## Locating the biaxial strain in the (001) plane at which V2H (I4_1/amd) attains a given density

At which biaxial strain in the (001) plane does the density of V2H (I4_1/amd) come to 6.23 g/cm³, within 0.01 g/cm³? This was determined from r2SCAN calculations performed in VASP. Runs are available at -3, -2, -1 and 0 % and at no other settings.

An initial calculation at 0 % returned 5.98 g/cm³. The next setting, -2 %, was selected on physical grounds: the value so far was too low, and stretching a crystal usually lowers its density. This run gave 6.15 g/cm³. A linear estimate based on the last two runs places the target near -2.9 %. We therefore calculated at -3 %, the closest available setting, and obtained 6.23 g/cm³. With this value inside the tolerance, the search was concluded.